### Selecting from films with (101) faces that contain silicon by surface energy

The question is which of 15 films with (101) faces that contain silicon reaches a surface energy of 1.723 J/m², with a tolerance of 0.070 J/m². Candidates are calculated individually with PET-OMat-S in UPET.

Earlier calculations provide the mean nearest-neighbour distance of all candidates. They are collected in the table below.

```
candidate	crystal structure	film	mean nearest-neighbour distance (Å)
CeFe2Si2(101)	I4/mmm	10.9 Å	2.36
Zr2Si(101)	I4/mcm	4.1 Å	2.70
WSi2(101)	I4/mmm	11.9 Å	2.58
Ta2Si(101)	I4/mcm	5.9 Å	2.57
PtSi4(101)	P4/nbm	7.3 Å	2.42
CoNiSi4(101)	P4/mmm	6.2 Å	2.29
CoIrSi4(101)	P4/mmm	12.8 Å	2.31
Cu2SiO4(101)	I-42m	3.9 Å	1.70
Re2Si(101)	I4/mmm	11.1 Å	2.53
LaMn2Si2(101)	I4/mmm	3.7 Å	2.49
NiSi(101)	P4/mmm	10.1 Å	2.41
VMo4Si2Ge(101)	I4/mcm	6.5 Å	2.54
EuCo2Si2(101)	I4/mmm	7.3 Å	2.35
Pt2Si(101)	I4/mmm	9.8 Å	2.42
Co2NiSi6(101)	I4/mmm	7.4 Å	2.30
```

Among films with (101) faces that contain silicon, a larger mean nearest-neighbour distance has mostly gone with a higher surface energy in earlier results. The choice of candidates follows this trend.

The first calculation, for NiSi(101), yields a surface energy of 0.678 J/m². The value falls short of the target, so the search moves to a larger mean nearest-neighbour distance. Zr2Si(101), at 2.70 Å, gives 1.863 J/m². Fitting a straight line to the last two points gives a target mean nearest-neighbour distance near 2.67 Å. WSi2(101), with 2.58 Å, is the nearest candidate left and gives 2.109 J/m². For WSi2(101), the result departs from the rule of thumb and moves away from the target. Factors besides mean nearest-neighbour distance play a role here. The search proceeds. To bring the value down, LaMn2Si2(101) is calculated next, with a smaller mean nearest-neighbour distance of 2.49 Å. It yields 1.696 J/m². With this result the target of 1.723 J/m² is met, and the search stops after four runs.